The task is to find the thickness of a hydrogen-capped film with (111) faces at which Ge (diamond) has an ionisation energy of 4.53 eV, within 0.01 eV. The runs use r2SCAN in GPAW. The crystal structures were relaxed beforehand with another method, PBEsol. Runs can be done only at 9.8, 13.1, 16.4 and 19.7 Å.

Starting at 19.7 Å, the result is 4.47 eV.

Result of the first run: too low, at an extreme setting. That leaves the settings on one side only. Next: 16.4 Å, which gives 4.49 eV.

Right direction, too short a step: 13.1 Å is tried next and gives 4.54 eV.

Here the result meets the target of 4.53 eV within the tolerance, and the search is finished.